At what pressure does the mean nearest-neighbour distance of CaMg3H8 (Immm) reach 1.92 Å, to within 0.01 Å? We answer this with calculations using PBEsol in VASP 6.6.1. Only the settings 0, 1.5, 3, 4.5 and 6 GPa can be computed. Intermediate values are not available.

At 0 GPa the calculation gives 1.96 Å. It is known that pressure usually brings the atoms closer together. With the present result too high, that points us towards 1.5 GPa, and the calculation there gives 1.94 Å.

Drawing a straight line through the two most recent results, we expect the target near 3.0 GPa. We therefore run at 3 GPa, the closest setting to hand, and obtain 1.92 Å. We are within the tolerance, so the search is complete.